This search asks which strain along a shortest lattice vector under uniaxial stress gives CoNiO4 (single layer) a mean nearest-neighbour distance of 1.8657 Å, with a tolerance of 0.0006 Å. The answer comes from a series of calculations with PET-OMat-S in UPET. Only -2, -1, 0, +1 and +2 % are available as settings for the runs, and any answer must be chosen from among them.

At 0 %, the starting point of the search, the result is 1.8729 Å. With a value that is too high, we can use what physics tells us to pick the next setting. In this case stretching a crystal usually moves its atoms apart, which points toward −2 %, and that setting gives 1.8657 Å. The result lies within the tolerance, which means the search is finished. Reaching 1.8657 Å took two runs.